The task is to find, among 11 films that contain potassium, a crystal with an electron affinity of 3.95 eV give or take 0.09 eV. We work through the candidates one by one, using PBE in SIESTA 5.4.2. The structures used here come from an earlier relaxation with PBEsol.

The table below gives the band gap for each candidate, taken from earlier calculations.

| candidate | crystal structure | film | band gap (eV) |
|---|---|---|---|
| K5Br2Cl3(100) | Immm | 9.0 Å | 4.5 |
| KSbO3(11-20) | R-3 | 5.4 Å | 2.5 |
| K4ZnP2(11-20) | R-3m | 11.2 Å | 0.7 |
| KMo3Te3(0001) | P6_3/m | 9.1 Å | 0.2 |
| KNa2SbS4(001) | I-42m | 3.9 Å | 2.5 |
| KLaHf2O6(100) | I-42m | 8.5 Å | 3.6 |
| K2BiSbTe4(010) | C2/m | 11.2 Å | 0.9 |
| KClO4(001) | Pnma | 3.6 Å | 5.9 |
| CsKMnH6(110) | F-43m | 9.0 Å | 1.9 |
| KAgSiO3(001) | C2/c | 10.0 Å | 2.2 |
| K2PtH4(100) | I4/mmm | 14.2 Å | 2.5 |

Earlier results show that, for films that contain potassium, the electron affinity is mostly smaller where the band gap is larger. This is the rule we use to pick candidates.

1. First up is KClO4(001). Its electron affinity is 1.14 eV.
2. That is too low, so next we take a crystal with a smaller band gap: CsKMnH6(110), whose band gap is 1.9 eV. It gives 3.00 eV.
3. The result is below the target. We therefore move to a smaller band gap and try KMo3Te3(0001) (0.2 eV), which gives 3.97 eV.

This is the crystal that meets the target, found after three runs.